For Au (fcc), the pressure depends on the volume per atom. Using revPBE in the unnamed code, we search for the volume per atom that gives 6.4 GPa, within 1.0 GPa. Consider only 16.13, 16.864, 17.598, 18.343 and 19.064 Å³, since runs at any other setting are not possible here.

The first run, at 18.343 Å³, gives 0.0 GPa. The value so far is too low. Since a smaller volume means a higher pressure, the next setting is 16.864 Å³. It gives 13.6 GPa. The line through the two most recent results meets the target at roughly 17.65 Å³. Rounded to an available setting, this is 17.598 Å³, giving 5.9 GPa. Since this agrees with the target 6.4 GPa within the tolerance, the search stops here.

The complete sequence of runs is summarized below.

<table>
<tr><th>volume per atom (Å³)</th><th>pressure (GPa)</th></tr>
<tr><td>18.343</td><td>0.0</td></tr>
<tr><td>16.864</td><td>13.6</td></tr>
<tr><td>17.598</td><td>5.9</td></tr>
</table>